### InAlN2 (R-3m): the strain along [0001] under uniaxial stress that gives a wanted static permittivity

Using VASP 6.6.1 and LDA, we sought the strain along [0001] under uniaxial stress at which the static permittivity of InAlN2 (R-3m) comes to 28.0, with a tolerance of 0.1. No setting other than 0, +0.75, +1.5 and +2.25 % can be run.

At 0 %, the starting value is 27.2. With the first run at an extreme setting and its value too low, the search can only continue to one side. +1.5 % gives 28.8.

A straight line through the last two runs reaches the target near +0.75 %. The nearest available setting, +0.75 %, gives 28.0. The target, 28.0, is met within tolerance, and the search ends.